## Finding the biaxial strain in the (001) plane that gives PHF2 (P2_12_12_1) a desired minimum direct gap

At which biaxial strain in the (001) plane does the minimum direct gap of PHF2 (P2_12_12_1) come to 4.13 eV, within a tolerance of 0.01 eV? To answer this, a series of HSE06@PBE calculations was run in GPAW 26.7.0. The crystal structures used in these calculations had previously been relaxed with r2SCAN+D3(BJ). Calculations are available only at -2.25, -1.5, -0.75 and 0 %, so the answer can be given only in terms of these settings.

A first calculation at 0 % gives a value of 4.27 eV. With the first run at one end of the range producing a value that was too high, only settings lying on one side were left to examine. Of these, -0.75 % came next, and the result was 4.20 eV. A straight line through the last two runs reaches the target at about -1.50 %. The nearest available setting is -1.5 %, which gives 4.13 eV. With this value inside the tolerance, the search is complete, having taken three runs in total.

All of the calculations mentioned in this section are gathered in the following table, which preserves the order in which they were made.

| strain (%) | minimum direct gap (eV) |
|---|---|
| 0 | 4.27 |
| -0.75 | 4.20 |
| -1.5 | 4.13 |